**Searching crystals of space group Fm-3m for a target transverse speed of sound**

Which of 12 crystals of space group Fm-3m has a transverse speed of sound of 3.489 km/s, within 0.100 km/s? We calculate the transverse speed of sound one candidate at a time with PET-OMAD-S in UPET. From earlier calculations, the mean nearest-neighbour distance is already known for every candidate:

```
candidate   mean nearest-neighbour distance (Å)
ZnPt6Sn                                   2.784
Cs2NaInF6                                 2.330
NaTl2RhF6                                 2.213
Li3Bi                                     2.880
Ba2TiNbO6                                 2.176
Sc6In2CN                                  2.410
Cr3W                                      2.524
Cr3Mo                                     2.515
W3Mo                                      2.727
Cs2AgBiBr6                                3.003
CuW2O6                                    2.004
V3W                                       2.605
```

For crystals of space group Fm-3m, earlier calculations suggest that the mean nearest-neighbour distance and the transverse speed of sound tend to move in opposite directions: a larger mean nearest-neighbour distance mostly means a lower transverse speed of sound. That guides which candidate to try.

1. First up is NaTl2RhF6, with a transverse speed of sound of 1.599 km/s.
2. Too low a value calls for a smaller mean nearest-neighbour distance. The candidate CuW2O6, with 2.004 Å, is calculated next and gives 3.443 km/s.

The calculation for CuW2O6 gives 3.443 km/s and meets the target. The search took two runs.